The ionisation energy of films that contain aluminium: a search for a given value

Among 11 films that contain aluminium, a crystal with an ionisation energy of 6.06 eV, within 0.06 eV, was sought. Candidates were calculated one after another with LAK in VASP. Relaxation of the crystal structures had been carried out beforehand with PBE.

Earlier calculations had provided the band gap for every candidate. These values are given in the following table.

```
candidate            crystal structure    film  band gap (eV)
Al4SbAsP2(010)                      Cm  10.1 Å           1.22
AlB2N3(100)                       Imm2   5.5 Å           3.18
Al3Ga3Bi2SbAs3(010)                 Cm  12.8 Å           0.88
LiAlO2(001)                   P4_12_12   4.7 Å           4.00
ScAl2InN4(11-20)                  R-3m   6.2 Å           0.38
Al2GaSb3(11-20)                   P3m1   8.8 Å           1.08
AlGaIn2As4(010)                     Cm   4.2 Å           2.08
Al2GaAs2P(010)                    Imm2  12.0 Å           1.72
Sc2AlN3(001)                      Immm   9.2 Å           1.22
AlGa2As3(100)                    I-4m2   8.1 Å           1.59
AlAs(110)                  zinc blende  22.3 Å           1.59
```

In selecting candidates, I relied on the trend found earlier for films that contain aluminium: those with a larger band gap mostly showed a higher ionisation energy.

1. Starting with AlGa2As3(100), the ionisation energy was found to be 5.43 eV.
2. As the result lay below the target, Al2GaAs2P(010) was taken next for its larger band gap of 1.72 eV, and it gave 5.64 eV.
3. To bring the value up, the search moved to a larger band gap: AlB2N3(100), with 3.18 eV, gave 6.02 eV.

This was the crystal that had been sought, and the search ended there.